Matching a wanted density within crystals of space group Pm that contain oxygen

This search goes through 11 crystals of space group Pm that contain oxygen looking for a density of 8.7 g/cm³, within 0.1 g/cm³. We run r2SCAN in the unnamed plane-wave code on one candidate at a time. Each candidate's mean atomic mass is known in advance, and the list is below.

| candidate | mean atomic mass (u) |
|---|---|
| HfTi2SiO8 | 35.86 |
| GdY3Al4O12 | 36.19 |
| Ba2SrTi3O9 | 43.32 |
| Mg2ZnCdO4 | 36.30 |
| SiGeSn2O8 | 38.84 |
| HfV3O8 | 38.28 |
| Gd3YSc4O12 | 46.62 |
| SiGe2SnO8 | 35.00 |
| Hf2NbWO8 | 63.48 |
| HfMoO5 | 50.63 |
| Ta2NbBiO10 | 58.84 |

Previous calculations on crystals of space group Pm that contain oxygen show a pattern: where the mean atomic mass is higher, the density is mostly higher as well. This steers our choice.

The search opens with SiGeSn2O8. Its density is 6.3 g/cm³. To bring the value up to the target, we chose a crystal with a higher mean atomic mass, namely Ta2NbBiO10 at 58.84 u. The result is 6.8 g/cm³. The result is below the target, so the next pick has a higher mean atomic mass. That is Hf2NbWO8, with 63.48 u, and it gives 8.7 g/cm³. This crystal meets the target of 8.7 g/cm³, which completes the search.